This search uses rev-vdW-DF2 in VASP 6.6.1 to find the strain along [0001] under uniaxial stress at which WMoS4 (P-6m2) reaches a volume per atom of 18.00 Å³ within 0.01 Å³. Only a fixed set of settings is available for the runs, namely 0, +0.5, +1 and +1.5 %.

We begin at 0 % and obtain 17.91 Å³.
The result so far is too low. Since stretching a crystal usually gives it more volume, the next setting should lie on the side that corrects this, so we ran +1 %, which gave 18.08 Å³.
A straight line through the last two runs reaches the target at about +0.53 %. The nearest available setting is +0.5 %, which gives 18.00 Å³.
This result meets the target within the tolerance, so we stopped the search at this point.